Search for a given minimum direct gap among crystals with the wurtzite structure

For 9 crystals with the wurtzite structure, the minimum direct gap is calculated successively with PBEsol+D3(BJ) in PySCF 2.15.1 until one is found with a value of 3.207 eV, within 0.100 eV. The calculations rest on crystal structures obtained beforehand by relaxation with PBEsol. Each candidate's mean atomic mass has been determined previously and is shown below.

| candidate | mean atomic mass (u) |
|---|---|
| ZnTe | 96.49 |
| ZnS | 48.72 |
| AlP | 28.98 |
| GeC | 42.32 |
| InP | 72.90 |
| LiF | 12.97 |
| ZnO | 40.69 |
| ZnSe | 72.18 |
| AlN | 20.49 |

Prior results for crystals with the wurtzite structure suggest that the minimum direct gap is mostly smaller where the mean atomic mass is higher, and the search makes use of this relation.

The first candidate is InP, and its minimum direct gap comes out at 0.600 eV. The value lies below the target. The next candidate is therefore GeC, with a lower mean atomic mass of 42.32 u, and its calculation yields 3.177 eV. This crystal is therefore the one sought, and the search concludes.